The question is at which biaxial strain in the (0001) plane the minimum direct gap of MoSeS (P3m1) reaches 0.79 eV, within 0.01 eV, and r2SCAN calculations in VASP 6.6.1 are used to find it. The crystal structures were relaxed beforehand with PBE+D3(BJ). We can run the calculation at -0.75, 0, +0.75 and +1.5 % and at no other setting.

A first calculation at +0.75 % comes out at 0.88 eV. That is higher than wanted. To find out in which direction to move, a second run was done at 0 %, with the result 0.98 eV. Drawing a straight line through the two most recent points puts the target near +1.42 %, so the next run is at +1.5 %, the closest setting available, and it yields 0.80 eV. That falls within the tolerance, so no further runs are needed.